Which of the crystals of space group I4/mcm that contain bromine has the wanted formation energy

Here the candidates are 9 crystals of space group I4/mcm that contain bromine, and the target is a formation energy of -1.9241 eV/atom within 0.0300 eV/atom. We compute it with r2SCAN in VASP for one crystal at a time.

Previous calculations have already given the volume per atom of all candidates, summarised below.

```
candidate  volume per atom (Å³)
KGe2Br5                    30.9
KSn2Br5                    32.4
Cs3MnBr5                   40.3
Cs3ZnBr5                   39.6
Cs3CoBr5                   39.5
TlPbBr3                    38.1
KBrF4                      17.4
Cs3MgBr5                   40.5
KPb2Br5                    32.2
```

Previous results for crystals of space group I4/mcm that contain bromine indicate that the formation energy is mostly lower when the volume per atom is larger. That helps us choose among the candidates.

Our first candidate, KPb2Br5, gives -1.4300 eV/atom.

The value exceeds the target. Next is Cs3MnBr5, with a larger volume per atom, namely 40.3 Å³. The calculation gives -1.9189 eV/atom.

This crystal matches the target of -1.9241 eV/atom, and the search ends after two runs.